Which pressure gives BaSrZr2O6 (Imm2) a minimum direct gap of 3.414 eV? We accept results within 0.009 eV. The calculations use SIESTA with LDA. Before these calculations, all structures had been relaxed with r2SCAN. The choice is limited to 0, 4, 8 and 16 GPa. A run at a setting in between is not possible.

The first run, at 4 GPa, gives 3.499 eV.

We are above the target. To find the direction, we also run at 0 GPa. This gives 3.419 eV. It is within the tolerance. So two runs were enough to reach the target.